This search looks for a crystal with a density of 2.634 g/cm³, within 0.300 g/cm³, among 13 crystals that contain silicon. Each candidate in turn gets an r2SCAN calculation in the unnamed plane-wave code. The following table gives the mean atomic mass of the candidates, known before the search.

```
candidate       structure  mean atomic mass (u)
HfCo2SiGe            Cmcm                  79.4
TiSi2                Immm                  34.7
Pt8Si7Ge               Pm                 114.4
Mg2SiGeSn2O10          Cm                  34.2
Ni2Pt2Si3Ge            Pm                  83.1
TiCo2Mo2Si3          Cmcm                  55.2
Si7C                P-43m                  26.1
Si3GeO8               R3m                  23.7
Al4Ga4SiGe3O20         P1                  29.8
WMoSiB               P3m1                  79.7
Ni3PtSi8             Cmmm                  49.7
Ti4CoNi3Si4            Pm                  44.9
TiSi2SnO8            P3m1                  29.2
```

The search draws on earlier results for crystals that contain silicon, which show that a higher mean atomic mass mostly comes with a higher density.

1. For the first candidate, Mg2SiGeSn2O10, the calculation yields a density of 4.955 g/cm³.
2. Too high, so we turn to Si3GeO8, whose mean atomic mass of 23.7 u is lower. It gives 2.217 g/cm³.
3. The last two results suggest, by a linear estimate, a mean atomic mass of about 25.3 u, so the next candidate is Si7C (26.1 u). Its result is 2.503 g/cm³.

With 2.503 g/cm³, Si7C falls within the tolerance, and the search stops after three runs.